Selecting among films that contain europium by maximum atomic spin moment

Here the aim is to find, among 10 films that contain europium, one with a maximum atomic spin moment of 6.487 μB, within 0.010 μB. The calculations use PBE in VASP and cover one candidate at a time. The table below lists the mean nearest-neighbour distance of each candidate. These values come from earlier calculations.

\begin{tabular}{lrrr}
\hline
candidate & crystal structure & film & mean nearest-neighbour distance (Å) \\
\hline
EuCd2As2(0001) & P-3m1 & 21.8 Å & 2.81 \\
EuCo2Si2(101) & I4/mmm & 10.9 Å & 2.38 \\
EuSnN2(11-20) & P3m1 & 3.8 Å & 2.10 \\
Eu2TeS(110) & P4/mmm & 6.2 Å & 2.96 \\
EuMnO2(11-20) & R-3m & 3.4 Å & 2.05 \\
EuAl4(100) & I4/mmm & 4.3 Å & 2.80 \\
EuS(001) & rock salt & 11.7 Å & 2.88 \\
EuO(001) & rock salt & 5.1 Å & 2.35 \\
EuAl2Si2(11-20) & P-3m1 & 6.3 Å & 2.60 \\
EuCuO2(11-20) & R-3m & 3.7 Å & 1.90 \\
\hline
\end{tabular}

Earlier work on films that contain europium gives a rule. A larger mean nearest-neighbour distance mostly means a larger maximum atomic spin moment. The search follows this rule. First, EuCuO2(11-20) is calculated. The result is 6.169 μB. The result is too low. The next candidate is EuAl4(100), with a larger mean nearest-neighbour distance of 2.80 Å. It gives 6.633 μB. On a straight line through the last two points, the target lies at a mean nearest-neighbour distance of about 2.52 Å. EuAl2Si2(11-20), with 2.60 Å, is nearest among those left. Its result is 6.589 μB. A linear estimate from the last two results places the target near a mean nearest-neighbour distance of 2.14 Å. The closest remaining candidate is EuSnN2(11-20) (2.10 Å). It gives 6.354 μB. A straight line through the last two results puts the target at a mean nearest-neighbour distance of about 2.38 Å. Of the candidates left, EuCo2Si2(101) comes nearest, at 2.38 Å. It gives 6.489 μB. This crystal is the one sought. The search took five runs.